The question here is which of 11 crystals that contain phosphorus has a maximum zone-centre phonon frequency without LO shift of 466 cm⁻¹, within 20 cm⁻¹. The maximum zone-centre phonon frequency without LO shift is calculated with PET-OMat-S in UPET 0.3.1, one candidate at a time.

For each candidate, the bulk modulus from earlier calculations is as follows.

| candidate | structure | bulk modulus (GPa) |
|---|---|---|
| Ir2P | antifluorite | 271.99 |
| CsV2P2 | I4/mmm | 36.56 |
| B3AsP2 | Pmm2 | 141.28 |
| In4As3P | I-42m | 50.28 |
| B4SbAs2P | P-42m | 122.19 |
| Zr2PC | P-3m1 | 160.93 |
| Al2SbP | P-4m2 | 62.72 |
| In4BiSb2P | Pmm2 | 38.57 |
| In4AsP2N | R3m | 61.27 |
| AlGaPN | Pmm2 | 110.70 |
| AlGa5As3P3 | Cm | 67.11 |

For crystals that contain phosphorus, earlier results suggest that a higher bulk modulus usually comes with a higher maximum zone-centre phonon frequency without LO shift, and the search follows this. We start with B3AsP2. Its maximum zone-centre phonon frequency without LO shift is 778 cm⁻¹. The value is too high, which points to a lower bulk modulus. The next choice, CsV2P2 at 36.56 GPa, yields 378 cm⁻¹. A straight line through the two latest results meets the target at a bulk modulus of about 59.60 GPa, so the next candidate is In4AsP2N, at 61.27 GPa. It yields 477 cm⁻¹. In4AsP2N meets the target with 477 cm⁻¹. The search took three runs.